We look among 11 crystals of space group Cm for one with a transverse speed of sound of 2.34 km/s, within 0.08 km/s. Each candidate is calculated separately with PET-OMat-S in UPET.

Earlier calculations give the mean nearest-neighbour distance of each candidate, as listed in the table below.

```
candidate    mean nearest-neighbour distance (Å)
AlGa5Sb6                                  2.6892
IrRuW2O10                                 1.9036
Be6Te5Se                                  2.3659
Si3GeSn2                                  2.4787
TiWSnTe6                                  2.7779
Nb2AsP                                    2.5679
Si8GeSn3                                  2.4412
Zn2Cd9HgS12                               2.4919
Ti2TaCo3                                  2.4787
Zn3PbTe2SeS                               2.5358
Ag4TeSe3S2                                2.6611
```

In earlier work on crystals of space group Cm, crystals with a larger mean nearest-neighbour distance mostly had a lower transverse speed of sound. We rely on this trend, within crystals of space group Cm, to pick the next candidate. We start with TiWSnTe6 and obtain 1.25 km/s. With the value too low, the next choice is Si3GeSn2, which has a smaller mean nearest-neighbour distance of 2.4787 Å and gives 3.00 km/s. The linear estimate through the last two points is a mean nearest-neighbour distance of about 2.5915 Å. We calculate Nb2AsP, whose mean nearest-neighbour distance of 2.5679 Å is closest, and get 3.69 km/s. Against the expected trend, Nb2AsP takes us further from the target. The mean nearest-neighbour distance alone does not decide the outcome, and we go on. Since the value is too high, the next candidate should have a larger mean nearest-neighbour distance. We take AlGa5Sb6 (2.6892 Å) and find 2.33 km/s. We have found the crystal we were looking for, after four runs.